## Search for a target longitudinal speed of sound among crystals of space group P6_3/m

The aim is a crystal among 10 crystals of space group P6_3/m whose longitudinal speed of sound is 5.658 km/s, within 0.100 km/s. The longitudinal speed of sound is obtained with PET-MAD-S 1.6 in UPET 0.3.1 for one candidate after another. For each candidate, the mean atomic mass is known in advance:

| candidate | mean atomic mass (u) |
|---|---|
| Ti3S4 | 38.8 |
| BaMo3Te3 | 115.4 |
| Si3As3N | 46.1 |
| Nb3S4 | 58.1 |
| Nb3Se4 | 84.9 |
| Ge3Sb4 | 100.7 |
| Sn3P4 | 68.6 |
| Nb3Te4 | 112.7 |
| Hf3Ru2 | 147.5 |
| Ge3N4 | 39.1 |

Among crystals of space group P6_3/m, a higher mean atomic mass has mostly gone with a lower longitudinal speed of sound in earlier results. The search uses this to pick the next candidate. The first candidate is Nb3Te4, with a longitudinal speed of sound of 3.653 km/s. With the value too low, the next candidate is Nb3S4, with a lower mean atomic mass (58.1 u). It yields 5.612 km/s. This is the crystal sought. The search took two runs.